Tuning the effective hole mass of Pt2SnS6 (P-31m) by biaxial strain in the (0001) plane

This search concerned the biaxial strain in the (0001) plane needed for Pt2SnS6 (P-31m) to reach an effective hole mass of 0.626 mₑ, within 0.007 mₑ. The effective hole mass was calculated with PBE+D3(BJ), using GPAW 26.7.0. The calculations were restricted to the settings -1, 0, +1 and +2 %, and no other values were accessible.

The first run, at -1 %, gave 0.768 mₑ. At the outermost setting the value was too high. This left the settings on one side only, and of these 0 % was taken next. It gave 0.720 mₑ. A linear estimate from the last two runs put the target at about +2.0 %, so the next run was made at the nearest available setting, +2 %. It gave 0.625 mₑ. This was within the tolerance, and the search ended there.